Which strain along [010] under uniaxial stress brings Si9Ge (Cm) to the set mean nearest-neighbour distance

Goal: find the strain along [010] under uniaxial stress at which the mean nearest-neighbour distance of Si9Ge (Cm) reaches 2.3517 Å, within 0.0006 Å. Calculations with Tersoff in LAMMPS answer this. Runs are possible only at -2, -1, 0, +1 and +2 %.

At 0 % the result is 2.3557 Å. Stretching a crystal usually moves its atoms apart. With the current value too high, that points to -1 %, which gives 2.3520 Å. Close enough to 2.3517 Å, and the search stops here.